The aim is to find the biaxial strain in the (001) plane at which the band gap of Be2SiSnP4 (I-4) reaches 0.957 eV, to within 0.009 eV. This is determined from calculations with PBEsol in GPAW 26.7.0. Structural relaxation was carried out separately, with r2SCAN, before these values were calculated. The settings open to calculation are limited to 0, +1, +2 and +3 %.

The search begins at +3 %, which gives 1.066 eV. A value above the target from the first run, taken at an end of the range, leaves only one direction open. Next in that direction is +2 %, with a result of 1.017 eV. A linear estimate from the last two runs puts the target at roughly +0.8 %. The closest setting available is +1 %, and it gives 0.957 eV. This lies within the tolerance, so the search ends here.